Calculations with VASP, using r2SCAN, are performed candidate by candidate in order to find which of 11 crystals that contain magnesium has an elastic constant C33 of 248.4 GPa, within 10.0 GPa. For each candidate the volume per atom has been computed before, and the results are set out here.

| candidate | volume per atom (Å³) |
|---|---|
| MgBi2O6 (P-42_1m) | 13.106 |
| MgHg2Te2S (P3m1) | 31.455 |
| MgCdO2 (P4/mmm) | 11.635 |
| MgSnAs2 (I-42d) | 27.621 |
| MgAl (P4/mmm) | 18.785 |
| MgSb2O6 (P-42_1m) | 11.512 |
| Mg4TeS3 (P3m1) | 25.052 |
| MgSnPbSe3 (P3m1) | 25.841 |
| MgAs2O6 (P-42_1m) | 9.738 |
| Mg3HgSeS3 (P3m1) | 24.259 |
| MgHgSn2As4 (I-4) | 28.047 |

Which candidate to try is decided with reference to crystals that contain magnesium, for which earlier work shows that a larger volume per atom is mostly accompanied by a lower elastic constant C33.

1. The first candidate is MgHgSn2As4, whose elastic constant C33 comes out at 74.7 GPa.
2. This is too low, so a crystal with a smaller volume per atom is taken next: MgAl, whose volume per atom is 18.785 Å³. It gives 108.1 GPa.
3. The value lies below the target, and MgAs2O6, whose volume per atom of 9.738 Å³ is smaller, is tried next. The result is 407.0 GPa.
4. Joining the last two results by a straight line suggests a volume per atom near 14.538 Å³. Among those left, MgBi2O6 (13.106 Å³) is the nearest and gives 252.9 GPa.

This crystal therefore meets the requirement, and the search is complete.